Our question is this: which biaxial strain in the (0001) plane brings the volume per atom of ScInAg2O4 (P-3m1) to 13.820 Å³, to within 0.030 Å³? To find out, we run calculations with PBEsol in Quantum ESPRESSO 7.5. For this question, the runs are limited to -1, 0, +1 and +2 %. Other settings cannot be computed here.

The calculation at 0 % comes first and gives 14.045 Å³. So far the value is too high. Here some physics helps: stretching a crystal usually gives it more volume. Following that, we try -1 % and get 13.840 Å³. This falls within the tolerance, so the search is finished.